### Which of the crystals of two elements has the wanted density

Which of 15 crystals of two elements has a density of 6.4 g/cm³, within 0.3 g/cm³? The density is calculated for one candidate at a time. The calculations use PBEsol in VASP. No calculation is needed for the mean atomic mass. It is known for every candidate, as listed.

| candidate | mean atomic mass (u) |
|---|---|
| GeS2 (rutile) | 45.6 |
| FeSe (NiAs type) | 67.4 |
| CdN2 (Pna2_1) | 46.8 |
| CuAu (Amm2) | 130.3 |
| AuO (P2_1/c) | 106.5 |
| InPd (P3m1) | 110.6 |
| CdAs (Pbca) | 93.7 |
| MnAl4 (Im-3m) | 32.6 |
| TaSi2 (I4/mmm) | 79.0 |
| Hf3Al5 (Pmmm) | 83.8 |
| MnFe3 (P4/mmm) | 55.6 |
| Si5Sn3 (P-43m) | 62.1 |
| TiH2 (I4/mmm) | 16.6 |
| MnPd7 (Cmmm) | 100.0 |
| V13Co3 (P4/mmm) | 52.4 |

Earlier results for crystals of two elements show a trend. Those with a higher mean atomic mass mostly have a higher density. This guides the choice.

Start with V13Co3. The calculation gives 7.1 g/cm³. That is too high. So the next crystal should have a lower mean atomic mass. The choice is GeS2, with a mean atomic mass of 45.6 u. It gives 3.9 g/cm³. This lies below the target. A higher mean atomic mass should help. CdN2 is taken next, with a mean atomic mass of 46.8 u. The result is 6.5 g/cm³. This crystal meets the target of 6.4 g/cm³. The search is complete.